## Screening crystals that contain aluminium for a target transverse speed of sound

Which of these 11 crystals that contain aluminium has a transverse speed of sound of 2.867 km/s, within 0.200 km/s? We calculate the transverse speed of sound one candidate at a time, using PBEsol in the unnamed code. The candidates and their mean nearest-neighbour distance, as found in earlier calculations, are as follows.

| candidate | structure | mean nearest-neighbour distance (Å) |
|---|---|---|
| Al2GaIn2Sb5 | R3m | 2.6889 |
| Sc3AlN4 | Pmmm | 2.1555 |
| NbAl3 | I4/mmm | 2.7035 |
| Al5B3N8 | Pm | 1.6884 |
| YAlCO | P6_3mc | 1.9969 |
| AlGaBi2 | I-42d | 2.7429 |
| Al2Ga3InP6 | C2 | 2.3733 |
| Sc4AlN5 | C2/m | 2.1690 |
| Hf2AlSi2 | Immm | 2.5457 |
| Al3NiCuIr | P4mm | 2.5262 |
| Nb4AlSiN2 | P-6m2 | 2.3176 |

Earlier results for crystals that contain aluminium show that a larger mean nearest-neighbour distance mostly goes with a lower transverse speed of sound. This guides the choice. First candidate: AlGaBi2. Its transverse speed of sound is 1.789 km/s. Too low. We choose Hf2AlSi2, with a smaller mean nearest-neighbour distance of 2.5457 Å. It gives 3.122 km/s. Above target. Next candidate: Al2GaIn2Sb5, whose mean nearest-neighbour distance is larger at 2.6889 Å. Result: 2.193 km/s. Search closed. Based on the results so far and the search rule, the target crystal should have a mean nearest-neighbour distance between 2.5457 Å and 2.6889 Å. No untried candidate falls in that range. The closest result was that of Hf2AlSi2, at 3.122 km/s.